Here is how I found the biaxial strain in the (0001) plane at which Si3N4 (P31c) has a band gap of 5.05 eV, to within 0.03 eV. All runs were done with PBEsol in SIESTA. Runs are possible only at -3.6, -2.4, -1.2 and 0 %, so that is the set of settings to choose from.

My starting point was 0 %, and the result there was 4.47 eV. Because the run at the end of the range already gave too low a value, the remaining candidates all lay on one side of it. Of those, -1.2 % was next, and it gave 4.70 eV. The change was in the right direction, only too small, so I moved further to -3.6 %. That gave 5.06 eV. Since this lies within the tolerance, the search was complete after three runs. Exactly 5.05 eV would lie at about -3.53 %, going by an interpolation between the runs.